Matching a target maximum atomic spin moment within crystals that contain platinum

This search covers 14 crystals that contain platinum. The target maximum atomic spin moment is 2.708 μB, within 0.100 μB. Candidates are calculated one after the other with PBEsol in SIESTA. The structures used here come from a relaxation with PBE. That step came first. Table: density of states near the Fermi level for each candidate, from earlier calculations.

| candidate | structure | DOS within 0.2 eV of the Fermi level (states/eV per atom) |
|---|---|---|
| FeNiPt | P3m1 | 0.9 |
| FeNi2Pt | P3m1 | 1.2 |
| Mn5Pt2Re | P4/mmm | 0.8 |
| NiPt | R-3m | 1.6 |
| Cs2MnPtI6 | P-3m1 | 0.4 |
| Co3Ni2Pt2 | I4/mmm | 1.3 |
| MnFeCoPt | Pmmm | 0.8 |
| Fe3Pd2Pt | P4/mmm | 0.7 |
| Fe2Cu3Pt2 | I4/mmm | 0.6 |
| MnNi2Pt | Pmm2 | 1.0 |
| Mn2Fe2Ni5Pt | P4mm | 1.0 |
| Ni3Pt | Fm-3m | 1.8 |
| Fe3Pt | Cu3Au type | 1.1 |
| MnFeCo5Pt | Pmmm | 1.2 |

Among crystals that contain platinum, a higher density of states near the Fermi level mostly goes with a smaller maximum atomic spin moment, according to earlier results. We use this to choose the next candidate.

1. MnFeCoPt is calculated first. The maximum atomic spin moment is 3.548 μB.
2. The result is too high. Next is a crystal with a higher density of states near the Fermi level: Fe3Pt, with 1.1 states/eV per atom. It gives 2.744 μB.

This is the crystal we were looking for. No further candidate is needed.